Question: at which biaxial strain in the (0001) plane does the minimum direct gap of BN (P-6m2) reach 6.12 eV, within 0.02 eV? We answer this with G0W0@PBE calculations in VASP 6.6.1. We did not relax the structures again here. They had already been relaxed with r2SCAN+rVV10. Runs are only possible at 0, +1, +2 and +3 %.

At +3 %, the first calculation gives 5.78 eV.
Run one sat at the edge of the available settings. The value it gave was too low. So the search can only move one way from here. Next up is +1 %, which gives 6.01 eV.
Drawing a straight line through the last two results gives about 0.0 %. The next run is at 0 %, the nearest option. The result is 6.13 eV.
The result falls within the tolerance. The search is done, with three runs in total.